# A search over crystals of space group Pmmm that contain platinum for a chosen value of density of states near the Fermi level

To find a density of states near the Fermi level of 0.586 states/eV per atom, within 0.010 states/eV per atom, among 10 crystals of space group Pmmm that contain platinum, we calculate the density of states near the Fermi level of single candidates in turn, with r2SCAN+rVV10 in VASP. We did not relax the structures with the same method: that step had already been done with PBEsol.

The following table gives the mean atomic mass of all candidates, known before the search begins.

| candidate | mean atomic mass (u) |
|---|---|
| Fe2NiPt | 91 |
| Pd3Pt3Si2 | 120 |
| CoNi2Pt | 93 |
| TiAlCoPt | 82 |
| Fe2CoPt | 91 |
| Fe2PdPt | 103 |
| AlFePtRh | 95 |
| FeNi2Pt | 92 |
| AlCo2Pt | 85 |
| Ag3Pt3Si2 | 121 |

Earlier results for crystals of space group Pmmm that contain platinum show that those with a higher mean atomic mass mostly have a lower density of states near the Fermi level. We use this to guide the choice.

First we calculate AlCo2Pt and find 0.760 states/eV per atom. This is too high, so we turn to a crystal with a higher mean atomic mass: AlFePtRh, whose mean atomic mass is 95 u. It gives 0.608 states/eV per atom. The value lies above the target. Moving to a higher mean atomic mass, we calculate Fe2PdPt, whose mean atomic mass is 103 u, and get 0.592 states/eV per atom. This crystal meets the requirement, which completes the search.